## Search among crystals that contain boron for a given density

Which of 8 crystals that contain boron has a density of 4.05 g/cm³, within 0.20 g/cm³? This was determined by calculating the density of one candidate at a time in MACE 0.3.16 with MACE-MPA-0. The known values of mean atomic mass for all candidates are given in the following table.

\begin{tabular}{lrr}
\hline
candidate & structure & mean atomic mass (u) \\
\hline
NbV2B3 & P-3m1 & 38 \\
FeB2 & Pnma & 26 \\
Al2BN3 & Cm & 18 \\
Ga2WB2 & Imm2 & 69 \\
AlGaB2N4 & P3m1 & 22 \\
B6AsP2N3 & P31m & 20 \\
FeNiB & Fmmm & 42 \\
KNa7B4O10 & P1 & 18 \\
\hline
\end{tabular}

For crystals that contain boron, earlier results show that a higher mean atomic mass mostly goes with a higher density. This was used to guide the choice.

Starting with KNa7B4O10, a value of 2.45 g/cm³ is found. To bring the result up, FeB2 was tried, having a higher mean atomic mass of 26 u. It gives 6.04 g/cm³. Taking the last two results as a straight line, the target corresponds to a mean atomic mass of roughly 22 u. AlGaB2N4 (22 u) is the nearest remaining candidate, and 4.26 g/cm³ is obtained for it. From a straight line through the two most recent results, a mean atomic mass of about 22 u is expected to meet the target. B6AsP2N3, with 20 u, is nearest among those left and yields 3.61 g/cm³. The search is concluded without a match. Based on the results so far and the selection rule used, the sought crystal should have a mean atomic mass between 20 u and 22 u, but none of the untried candidates falls in that range. The closest result, 4.26 g/cm³, was obtained for AlGaB2N4.